# Target volume per atom for ZrHfGe2O8 (I-4m2): search over the biaxial strain in the (001) plane

This section finds the biaxial strain in the (001) plane that gives ZrHfGe2O8 (I-4m2) a volume per atom of 10.960 Å³. The tolerance is 0.030 Å³. PBEsol calculations in ABINIT 10.8.3 are used. Runs are possible only at -4.5, -3, -1.5 and 0 %.

We start at 0 %. The result is 11.604 Å³.
The current result is too high. It is known that stretching a crystal usually gives it more volume. This points to -1.5 %, which gives 11.373 Å³.
A linear estimate from the last two runs puts the target near -4.2 %. We run at -4.5 %, the closest setting, and get 10.952 Å³.
This lies within the tolerance. The search stops here, after three runs.